Searching crystals that contain tungsten for a desired volume per atom

Among 14 crystals that contain tungsten, we look for one with a volume per atom of 20.96 Å³, within 0.50 Å³, calculating the volume per atom with r2SCAN+rVV10 in VASP 6.6.1 for one candidate at a time.

For guidance we list the known mean atomic mass of each candidate:

| candidate | structure | mean atomic mass (u) |
|---|---|---|
| TiWGe | R3m | 101.45 |
| WMo2 | CdI2 type | 125.25 |
| WSeS | P-3m1 | 98.29 |
| ReWTe2S2 | P-6m2 | 114.89 |
| Ba2ZnWO6 | Fm-3m | 61.99 |
| TaNb2WC2 | P3m1 | 95.77 |
| NbW3Se8 | Pmm2 | 106.35 |
| PtWS4 | P2/m | 84.53 |
| NbW2MoS8 | P-6m2 | 67.75 |
| WSnO5 | I4mm | 54.65 |
| Cu7W | Fm-3m | 78.58 |
| ReWTe4 | P-6m2 | 146.74 |
| NbWTe3S | P3m1 | 115.27 |
| W3Mo5N8 | Cm | 71.46 |

Earlier results for crystals that contain tungsten show that those with a higher mean atomic mass mostly have a larger volume per atom, and we use this to guide the choice among them. For WSeS, the first candidate, we obtain 19.34 Å³. Since the value is too low, the next candidate should have a higher mean atomic mass. We chose NbW3Se8, with 106.35 u, and found 21.06 Å³. This is within the tolerance of the target value, so this crystal is the one we were looking for, found after two runs.